Calculations with LDA in CP2K are used, one candidate at a time, to find which of 11 crystals that contain calcium reaches a density of 4.351 g/cm³, allowing 0.090 g/cm³.

What is known beforehand is the mean atomic mass of each candidate, as given below.

\begin{tabular}{lrr}
\hline
candidate & structure & mean atomic mass (u) \\
\hline
CaGe2 & Cmmm & 61.78 \\
CaGaSiH & P3m1 & 34.72 \\
CaClF & P4/nmm & 31.51 \\
CaGa2 & R-3m & 59.84 \\
Ca4As2O & I4/mmm & 46.59 \\
CaAs2O6 & P-31m & 31.77 \\
CaO2 & I4\_1/amd & 24.03 \\
CaGaN & P4/nmm & 41.27 \\
CaB6 & Pm-3m & 14.99 \\
Ca4Te3Se & Pm-3m & 77.76 \\
CaCl2 & Pnnm & 36.99 \\
\hline
\end{tabular}

Earlier results for crystals that contain calcium show that those with a higher mean atomic mass mostly have a higher density, and this guides the choice of candidates.

First to be calculated is CaGaSiH, which comes out at 3.617 g/cm³.

To bring the result up, a crystal with a higher mean atomic mass is needed, and Ca4As2O, with a mean atomic mass of 46.59 u, gives 3.590 g/cm³.

The rule of thumb fails for Ca4As2O, whose result lies further from the target than before. Evidently the mean atomic mass is not the only factor, and the search proceeds. Since the result lies below the target, the next candidate should have a higher mean atomic mass. The crystal CaGa2, with 59.84 u, gives 4.319 g/cm³.

This result lies within the tolerance, and the crystal is the one sought.